Problem: at which share of Cd replaced by Mg does the lattice parameter a of CdS (rock salt) reach 5.262 Å, to within 0.020 Å? This is answered by calculations with PET-OMat-S in UPET. The available settings are 0, 25, 50, 75 and 100 %. Runs cannot be performed anywhere else.

Starting at 75 %, the calculation gives 5.313 Å. The result is too high. To find the direction a second run is needed: at 100 % it gives 5.226 Å. The target of 5.262 Å falls between the results for 75 % and 100 %, which are adjacent settings, yet neither result is within the tolerance. We therefore report the closest, 100 %, at 5.226 Å. Linear interpolation between the two places the target at roughly 90 %.